The question is which of 12 crystals of three elements has a maximum zone-centre phonon frequency without LO shift of 728.19 cm⁻¹, within 20.00 cm⁻¹. The maximum zone-centre phonon frequency without LO shift is calculated with HISS in the unnamed plane-wave code, one candidate after the other. The table lists the mean nearest-neighbour distance of each candidate from earlier calculations.

| candidate | mean nearest-neighbour distance (Å) |
|---|---|
| BaSr3O4 (Pm-3m) | 2.624 |
| BaMgSi3 (I-4m2) | 2.804 |
| Al2PtIr (Heusler) | 2.613 |
| TiAlCu2 (P4/mmm) | 2.591 |
| Ti3AsO2 (P-3m1) | 2.197 |
| CoPtO2 (R-3m) | 1.909 |
| Zr3C2N (I4/mmm) | 2.309 |
| CdGeP2 (I-42d) | 2.379 |
| AgInTe2 (I-42d) | 2.795 |
| ZnCd3Te4 (P3m1) | 2.758 |
| MnAlCu2 (Heusler) | 2.612 |
| CsBaBr3 (Pnma) | 3.296 |

Earlier results for crystals of three elements show that those with a larger mean nearest-neighbour distance mostly have a lower maximum zone-centre phonon frequency without LO shift. This guides the choice.

Candidate 1 is TiAlCu2, with a result of 282.07 cm⁻¹. This is too low. So a crystal with a smaller mean nearest-neighbour distance is next: CoPtO2, with 1.909 Å. It gives 812.62 cm⁻¹. Too high. We pick a candidate with a larger mean nearest-neighbour distance, Ti3AsO2 (2.197 Å). The result is 438.96 cm⁻¹. No crystal was found. The mean nearest-neighbour distance of the wanted crystal is expected to lie between 1.909 Å and 2.197 Å, given the results and the rule that guided the search. None of the remaining candidates falls there. The nearest value came from CoPtO2: 812.62 cm⁻¹. The search used three runs in total.